We look for the thickness of a hydrogen-capped film with (111) faces at which Ge (diamond) has a minimum direct gap of 0.88 eV, within 0.01 eV. The runs use r2SCAN in GPAW. The crystal structures had been relaxed with LDA beforehand. Admissible settings: 9.8, 13, 16.3 and 19.5 Å. No intermediate values can be computed.

Starting at 16.3 Å gives 0.70 eV. The value is too low, and the direction is not yet known. A second run at 13 Å gives 0.76 eV. Since the last step fell short, 9.8 Å is tried next. The result is 0.88 eV. The result lies within the tolerance, and the search stops here, after three runs.